## On finding a specified ionisation energy among sheets that contain zirconium

This section searches 11 sheets that contain zirconium for an ionisation energy of 5.803 eV within 0.050 eV, calculating one candidate at a time with r2SCAN+D3(BJ) in VASP 6.6.1.

Earlier calculations provide the band gap for all candidates. These values are collected below.

```
candidate,form,band gap (eV)
ZrNCl,2 layers,2.13
ZrHf2Te2S4,2 layers,0.72
ZrPtSn2Se8,single layer,0.63
ZrHfTeS3,single layer,0.17
ZrHfSe4,2 layers,0.80
ZrSn3S8,2 layers,1.10
ZrHf3Se3S5,single layer,1.07
ZrSn2S6,single layer,1.35
Zr2Hf3S10,2 layers,1.47
Zr2HfTiSe8,single layer,0.44
ZrTi2Sn2Se10,single layer,0.46
```

In earlier results for sheets that contain zirconium, the band gap and the ionisation energy mostly rise together, a larger band gap corresponding to a higher ionisation energy. This trend directs the search.

The search begins with ZrSn3S8. Its ionisation energy is 6.956 eV.

The result exceeds the target. The next candidate is therefore ZrHfTeS3, whose band gap is smaller at 0.17 eV. Its result is 5.233 eV.

By a linear estimate, the target corresponds to a band gap of about 0.48 eV. The candidate nearest to this, ZrTi2Sn2Se10 at 0.46 eV, yields 5.874 eV.

A straight line through the two latest results reaches the target at a band gap near 0.43 eV. With 0.44 eV, Zr2HfTiSe8 is the nearest remaining candidate and gives 5.781 eV.

With 5.781 eV, Zr2HfTiSe8 satisfies the target, and the search is complete after four runs.